# Selecting from crystals that contain germanium by c/a ratio

Goal: a c/a ratio of 2.610 (tolerance 0.080) among 11 crystals that contain germanium. Method: PBE in the unnamed plane-wave code, one candidate per run.

I list the candidates with their mean atomic mass, which was available before the search.

\begin{tabular}{lrr}
\hline
candidate & structure & mean atomic mass (u) \\
\hline
CsGeI3 & R3m & 117 \\
ZnCu2GeS4 & I-4 & 49 \\
ZnGeP2 & chalcopyrite & 50 \\
Ge2Sb2Te5 & P-3m1 & 114 \\
GeO2 & P3\_121 & 35 \\
GeTe & R3m & 100 \\
GeO2 & rutile & 35 \\
MoGe2 & I4/mmm & 80 \\
Co5Ge7 & I4mm & 67 \\
Ge3N4 & P6\_3/m & 39 \\
CdGeAs2 & chalcopyrite & 84 \\
\hline
\end{tabular}

Among crystals that contain germanium, earlier results indicate that a higher mean atomic mass usually comes with a larger c/a ratio. This tells me which candidate to try. My first calculation was for CdGeAs2. It gave 1.900. To bring the value up, I picked Ge2Sb2Te5, with a higher mean atomic mass (114 u), and got 4.107. The two latest results, joined by a straight line, point to a mean atomic mass of roughly 94 u. I chose GeTe, whose mean atomic mass of 100 u is closest, and got 2.584. This crystal is the one I was looking for.